## Matching a wanted effective electron mass within crystals of three elements

Which of 16 crystals of three elements has an effective electron mass of 0.85 mₑ, within 0.03 mₑ? To find out, I calculated the effective electron mass with LDA in CP2K for one candidate after another. I took the crystal structures as relaxed with PBE and did not relax them again. The table below lists the minimum direct gap of each candidate, taken from earlier calculations.

```
candidate,structure,minimum direct gap (eV)
Mg2SnS4,Pnma,1.82
Sc2ZnO4,spinel,2.83
K3SbS4,Cmc2_1,1.93
MgSiO3,C2/m,4.61
PbTiO3,I4/m,2.33
ScInO3,R-3,3.11
Ge5Te4S,Cm,0.67
ScGaO3,R32,3.60
GaSbO4,P3_121,2.10
Al3In2N5,R-3m,2.11
RbNa3F4,Cmmm,5.15
Ga3InN4,R3m,0.45
Na5AgF6,P2/m,2.23
Al4Ga3As7,R3m,0.61
Si3SnO8,C2/m,2.83
Ge3SnO8,Pmmm,0.50
```

I chose candidates using a trend from earlier results for crystals of three elements. Within this group, a larger minimum direct gap is mostly accompanied by a larger effective electron mass.

1. For the first candidate, Si3SnO8, I obtained 0.35 mₑ.
2. The result was below the target, so the next run was MgSiO3, with its larger minimum direct gap of 4.61 eV. It gave 0.41 mₑ.
3. Since the result was too low, the next candidate needed a larger minimum direct gap. I chose RbNa3F4, with 5.15 eV, and got 0.87 mₑ.

That matches the target of 0.85 mₑ within the tolerance, which makes this crystal the one sought. The search took three runs.